Among 14 crystals of space group P2/c, we look for a density of 6.212 g/cm³, within 0.200 g/cm³, by computing one candidate at a time with PBEsol in VASP 6.6.1. For every candidate, the mean atomic mass is already known and appears in the table below.

| candidate | mean atomic mass (u) |
|---|---|
| LaNbO4 | 49.3 |
| TaGaO4 | 52.4 |
| Mg3SbAs | 53.9 |
| Ti2TaGe3 | 82.4 |
| FeNiB2 | 34.0 |
| ScNbO4 | 33.6 |
| Si4SnC | 40.5 |
| TaVBi2O8 | 64.8 |
| ZrVSi4 | 42.4 |
| Ti2SiGe3 | 57.0 |
| TiSiO4 | 23.3 |
| ZrGe3O8 | 36.4 |
| AlAgW2O8 | 52.5 |
| YNbO4 | 41.0 |

We select candidates using earlier results for crystals of space group P2/c, in which a higher mean atomic mass mostly accompanies a higher density.

We start with Ti2TaGe3 and obtain a density of 8.425 g/cm³. The value exceeds the target. We therefore choose TaVBi2O8, whose mean atomic mass is lower at 64.8 u, and obtain 7.208 g/cm³. A linear estimate from the last two results places the target near a mean atomic mass of 50.4 u. The nearest remaining candidate, LaNbO4 with 49.3 u, yields 6.071 g/cm³. The crystal thus meets the target of 6.212 g/cm³, and no further candidate is needed.